# The maximum zone-centre phonon frequency without LO shift we want: a search through crystals of space group Pmc2_1

I search 12 crystals of space group Pmc2_1 for a maximum zone-centre phonon frequency without LO shift of 338.40 cm⁻¹, within 4.00 cm⁻¹. Each candidate gets its own SevenNet-0 calculation in SevenNet 0.13.0. We already have the bulk modulus for every candidate from earlier calculations. They are:

```
candidate,bulk modulus (GPa)
NbWSi2,201.01
PtRuSiGe,101.65
CoNi3Si2,178.92
VCo2NiSi2,189.09
VNiRu2Si2,195.14
YTiCoNi,109.45
TiWSi2,197.31
Ni2SiGe,148.39
NiPdSiGe,151.31
ZrWSi2,182.89
HfNbCo2Si2,202.08
Ni4Si3Ge,156.19
```

For crystals of space group Pmc2_1, earlier results show the bulk modulus and the maximum zone-centre phonon frequency without LO shift mostly rising together. I use this to pick the next candidate.

I start with Ni4Si3Ge, which gives 357.20 cm⁻¹.

Too high, so I move to a lower bulk modulus. Ni2SiGe has 148.39 GPa and comes out at 335.86 cm⁻¹.

That is within the tolerance, so this is the crystal the search was for.